### Finding the pressure that gives Ti2NiPdSi4 (Pm) a chosen lattice parameter c

For Ti2NiPdSi4 (Pm), a lattice parameter c of 6.30 Å is targeted, with a tolerance of 0.01 Å. The pressure is varied, and each setting is calculated with r2SCAN in the unnamed code. Only the settings 0, 1.5, 3 and 4.5 GPa are accessible in the calculations.

At 0 GPa, the result is 6.39 Å. The last result was too high. The correction follows from the fact that pressure usually shortens the lattice parameters. The next run was made at 1.5 GPa. This gave 6.36 Å. A straight line through the last two runs reaches the target at about 4.5 GPa. The nearest available setting is 4.5 GPa, which gives 6.29 Å. The target was 6.30 Å, and this result lies within the tolerance. The search therefore ends.